Here the question is at what pressure the minimum optical phonon frequency of Mg2Ge (antifluorite) comes to 247.9 cm⁻¹ within 2.0 cm⁻¹, and it is answered by PBEsol calculations run in VASP. Only the settings 0, 1.5, 3 and 4.5 GPa were accessible in the calculations.

The first run, at 3 GPa, gives 239.2 cm⁻¹. Because the value is too low and one point alone gives no direction, the next run is placed at 1.5 GPa. It yields 228.4 cm⁻¹.

Next, 4.5 GPa is chosen as the available setting nearest to 4.2 GPa, where a straight line through the last two results meets the target. It gives 247.7 cm⁻¹. That is close enough to 247.9 cm⁻¹, and the search concludes after three runs.

In the table that follows, each run mentioned above appears in the order in which it was performed.

| pressure (GPa) | min. optical phonon at Γ (cm⁻¹) |
|---|---|
| 3 | 239.2 |
| 1.5 | 228.4 |
| 4.5 | 247.7 |